## Search over pressure for a chosen density of SrSe (rock salt)

At which pressure does the density of SrSe (rock salt) reach 4.577 g/cm³, within 0.020 g/cm³? I answer this with r2SCAN calculations in VASP. The available settings are 0, 1, 2 and 4 GPa. I cannot run the calculation at any other value.

The run at 0 GPa comes first and gives 4.473 g/cm³.

At this point the result was too low. It is known that pressure raises the density, so the next run used 1 GPa and gave 4.569 g/cm³. That is within the tolerance, so the search stops here.